Candidates from 8 crystals of space group C2/m are calculated one by one with r2SCAN+D4 in VASP until one has an effective hole mass of 0.56 mₑ within 0.05 mₑ.

Values of band gap for all candidates, taken from earlier calculations, are as follows.

```
candidate    band gap (eV)
BiBr                 0.866
AlSe                 1.560
Mg3Bi2S2Cl8          2.254
BiCl                 0.748
Cd3Bi2S2Cl8          3.042
BiI                  0.982
Hg3Bi2S2Cl8          3.371
Zn3Bi2S2Cl8          3.038
```

Previous results for crystals of space group C2/m link a larger band gap mostly to a larger effective hole mass, and the choice is based on this.

For the first candidate, BiCl, the effective hole mass is 0.33 mₑ. Too low. The next candidate has a larger band gap: BiI, at 0.982 eV, gives 0.53 mₑ. This crystal matches the target of 0.56 mₑ within tolerance and is the one sought, found after two runs.